This section seeks, among 11 crystals of four elements, a crystal whose volume per atom equals 22.7 Å³ to within 0.6 Å³, with each candidate calculated in turn using PBE+D3(BJ) as implemented in CP2K 2026.2.

For all candidates the mean atomic mass is known in advance, as the following table shows.

| candidate | structure | mean atomic mass (u) |
|---|---|---|
| CaCdAsI | Pmm2 | 89 |
| GaIn2As2P | Imm2 | 80 |
| Al3Ga3SbAs5 | Cm | 66 |
| CdPbTeSe | Pmm2 | 132 |
| AlCuBr2Cl2 | Cm | 54 |
| SrCuBiSe3 | Cmcm | 100 |
| AlGa2AsN2 | I-4m2 | 45 |
| Ga3InAs3P | Pm | 72 |
| CaCu2SnSe4 | I-42m | 75 |
| GaIn3Se3S | P3m1 | 85 |
| Zn3CdTeS3 | Pmm2 | 67 |

The choice of candidates is guided by earlier results for crystals of four elements, in which the volume per atom is mostly larger where the mean atomic mass is higher. The search begins with GaIn2As2P, whose volume per atom comes out as 25.7 Å³. The result is too high, so a candidate with a lower mean atomic mass is needed, and Zn3CdTeS3, at 67 u, gives 23.1 Å³. The search therefore ends with this crystal, which matches the target of 22.7 Å³ after two runs.